Among 10 crystals of space group P3m1, the search is for one with a density of states at the Fermi level of 0.73 states/eV per atom within 0.02 states/eV per atom, using r2SCAN+rVV10 calculations in VASP, one candidate at a time. Before these calculations, all structures were relaxed with PBE+D3(BJ). The following table gives the mean atomic mass of each candidate, which is already known.

```
candidate     mean atomic mass (u)
NbWTe2S2                      99.3
GeSn2Te3SeS2                  92.9
VWTe2S2                       92.4
ReSnSe2S2                     87.8
NbSn2Se3S3                    73.7
ReMoSe2S2                     84.0
ZrSn2Te3SeS2                  94.9
TaWTe2S2                     114.0
NbMoSe3S                      76.3
VMoSe3S                       69.3
```

Guiding the choice is a trend seen in earlier results for crystals of space group P3m1, where a higher mean atomic mass mostly goes with a higher density of states at the Fermi level.

First in line is VMoSe3S, whose density of states at the Fermi level is 0.08 states/eV per atom.

Since the result is below the target, the next candidate has a higher mean atomic mass. The choice is TaWTe2S2 (114.0 u), which gives 0.71 states/eV per atom.

That value lies close enough to 0.73 states/eV per atom, and this crystal ends the search after two runs.